### Determination of the strain along [0001] under uniaxial stress that gives Zn8SeS7 (P3m1) a prescribed band gap

For Zn8SeS7 (P3m1), the strain along [0001] under uniaxial stress is sought at which the band gap equals 1.51 eV, within 0.01 eV. Calculations with LDA, carried out in Quantum ESPRESSO, provide the answer. Calculations can be performed only at the following settings: 0, +1, +2 and +3 %.

The first run, at 0 %, gives 1.59 eV.

The next run uses +1 % and gives 1.51 eV. It was chosen because the first run, at a setting at one end of the range, had given a value that was too high, which left only settings on one side. It agrees with the target of 1.51 eV within the tolerance, which concludes the search.